We want to find the thickness of a film with (110) faces at which HgTe (zinc blende) has a band gap of 0.68 eV, to within 0.02 eV. The calculations use PBE in GPAW. The crystal structures had been relaxed beforehand, using PBEsol. In this set of calculations, runs are possible at 6.9, 9.2, 11.5 and 13.8 Å and nowhere in between.

We start at 6.9 Å and get 0.81 eV.

We started at the edge of the range and landed too high. From here the search can only go one way, so we try 9.2 Å. This gives 0.69 eV.

That is within the tolerance, so the search ends here after two runs.